## Matching a set shear modulus within a group of crystals that contain aluminium

The search looks among 13 crystals that contain aluminium for one with a shear modulus of 38 GPa, within 2 GPa. Each candidate is calculated in turn with PBE in the unnamed code.

For each candidate, the formation energy was calculated earlier. These values appear below.

| candidate | structure | formation energy (eV/atom) |
|---|---|---|
| ScAl3In2N6 | Cm | -0.838 |
| AlInP2 | P3m1 | -0.404 |
| ScAl3Ga2N6 | P3m1 | -1.058 |
| Sc8Al2GaInN12 | P-1 | -1.368 |
| AlCuSeS | R3m | -0.657 |
| Al2GaAs3 | Cmc2_1 | -0.434 |
| AlRu4Ge3 | Im-3m | -0.354 |
| Al3In3SbAs2P3 | Pm | -0.329 |
| ScAlCu2O4 | P-3m1 | -2.139 |
| GaAlSb2 | C2/m | 0.031 |
| Al3As2P | Imm2 | -0.536 |
| GaAlSb2 | Cm | -0.156 |
| YScAlBiO6 | R3 | -2.678 |

Earlier results for crystals that contain aluminium show that those with a higher formation energy mostly have a lower shear modulus. This trend guided the choice of candidates. First, ScAl3Ga2N6 is tried. It gives a shear modulus of 88 GPa. The result is above the target. So the next candidate has a higher formation energy: GaAlSb2 (C2/m), at 0.031 eV/atom. It gives 28 GPa. A linear estimate from the last two results gives a formation energy of about -0.151 eV/atom. The closest remaining crystal is GaAlSb2 (Cm), at -0.156 eV/atom. Its result is 29 GPa. The value is too low. The search moves to a lower formation energy. AlInP2, with -0.404 eV/atom, gives 37 GPa. The crystal meets the condition. The search took four runs.